For LiZr4CuSb6 (I-42m), we vary the strain along [110] under uniaxial stress until the mean nearest-neighbour distance matches 2.8957 Å within 0.0008 Å. All runs use PET-OMat-S in UPET. The available settings are limited to -3, -2, -1 and 0 %.

The search begins at 0 %, which gives 2.9023 Å. So far the result is too high. From physics, stretching a crystal usually moves its atoms apart. This points to −1 %, and the run gives 2.8981 Å. A straight line through the last two runs reaches the target at about −1.6 %. The nearest available setting is −2 %, which gives 2.8939 Å. The search ends without a match. The neighbouring settings −2 % and −1 % bracket the target of 2.8957 Å, yet both results lie outside the tolerance. −2 % comes closest, at 2.8939 Å, and a straight line between the two results crosses the target near −1.6 %.

The table that follows gives each run described above, in chronological order.

| strain (%) | mean nearest-neighbour distance (Å) |
|---|---|
| 0 | 2.9023 |
| −1 | 2.8981 |
| −2 | 2.8939 |